Which thickness of a hydrogen-capped film with (111) faces brings C (diamond) to the wanted minimum direct gap

To find the thickness of a hydrogen-capped film with (111) faces at which the minimum direct gap of C (diamond) comes to 2.754 eV (within 0.010 eV), I did a series of PBE calculations with GPAW. The setup allows runs at 6.2, 10.3, 14.4 and 18.6 Å, but not at any other setting.

The first run, at 6.2 Å, gave 2.870 eV.

After the first result came back too high at an end of the range, the search could only go one way. 14.4 Å was next in line and returned 2.651 eV.

With the target between the values at 6.2 Å and 14.4 Å, the next setting was 10.3 Å, which gave 2.755 eV.

This lands close enough to the target of 2.754 eV, and the search ended after three runs.